Consider 8 crystals of space group P-3m1 that contain silicon. Using PET-OMAD-S in UPET, we calculate the shear modulus candidate by candidate until one reaches 26.6 GPa within 0.8 GPa.

The formation energy of every candidate is already known from earlier calculations, and the values are collected in the following table.

| candidate | formation energy (eV/atom) |
|---|---|
| Si2Sn | 0.16 |
| Tl2PdSi2 | 0.15 |
| In2PdSi2 | 0.02 |
| Ga2PdSi2 | −0.01 |
| CaAl2Si2 | −0.30 |
| SrSi2Sn2 | −0.16 |
| SrAl2Si2 | −0.30 |
| Y3Si2Br | −0.98 |

For crystals of space group P-3m1 that contain silicon, earlier results indicate that formation energy and shear modulus mostly run against each other. A higher formation energy tends to mean a smaller value of shear modulus, and we let this steer the search.

1. Beginning with SrAl2Si2, we find 35.2 GPa.
2. This is too high, so we turn to a crystal with a higher formation energy: Ga2PdSi2, whose formation energy is −0.01 eV/atom. It gives 26.6 GPa.

This crystal is therefore the one we were looking for.